This search uses PBEsol in VASP to find out at which pressure the lattice parameter b of VMnAs2Br2 (Pm) comes to 3.4052 Å, within 0.0030 Å. For this, the options are 0, 0.5, 1 and 1.5 GPa, with nothing outside that list.

The search opens with a run at 0 GPa. The result is 3.4449 Å. The current value is too high. It is known that pressure usually shortens the lattice parameters, so 0.5 GPa is the sensible next setting. It gives 3.4304 Å.

By a linear estimate from the last two points, the target sits at about 1.37 GPa. The run at 1.5 GPa, the closest available, gives 3.3955 Å. Using a straight line through the two latest runs, the estimate is about 1.22 GPa. The nearest setting available is 1 GPa. Result: 3.4120 Å. No setting hits the target. 1 GPa and 1.5 GPa are neighbouring settings whose results bracket 3.4052 Å, but neither is within tolerance. The closer one is 1 GPa, at 3.4120 Å, and a straight line between the two results crosses 3.4052 Å at about 1.21 GPa.